**Screening crystals that contain iron for a specified net spin moment per atom**

A crystal with a net spin moment per atom of 2.226 μB, within 0.060 μB, was sought among 10 crystals that contain iron. The net spin moment per atom was calculated for one candidate after another with SCAN in VASP. All structures used here had first been relaxed with PBEsol. For each candidate the density of states near the Fermi level was known beforehand from earlier calculations, as shown in the following table.

```
candidate   structure  DOS within 0.2 eV of the Fermi level (states/eV per atom)
FePd3            Pmmm                                                       0.59
MnFe2Ni          P2/m                                                       0.96
Fe2CoPt          Pmmm                                                       0.68
FeCoB2          I-4m2                                                       0.30
AlFeCu3Pd3      P-4m2                                                       0.52
FePd             R-3m                                                       0.80
Fe5Co2Ni3        P2/m                                                       0.72
FeCoNi           I4mm                                                       0.81
FeNiPt2          P2/m                                                       0.63
FeNiB            Ima2                                                       0.51
```

The candidates were chosen with the help of earlier results for crystals that contain iron, in which a higher density of states near the Fermi level mostly goes together with a larger net spin moment per atom.

The first candidate taken was FeCoB2, and its net spin moment per atom came out as 0.454 μB. Too low, so the search moved to a higher density of states near the Fermi level, choosing FeCoNi at 0.81 states/eV per atom. It gave 1.720 μB. Too low a result was obtained, and the next candidate, MnFe2Ni, was picked for its higher density of states near the Fermi level of 0.96 states/eV per atom. Its result is 2.232 μB. This agrees with the target of 2.226 μB within the tolerance, and the search was concluded with this crystal. In total, three runs were made.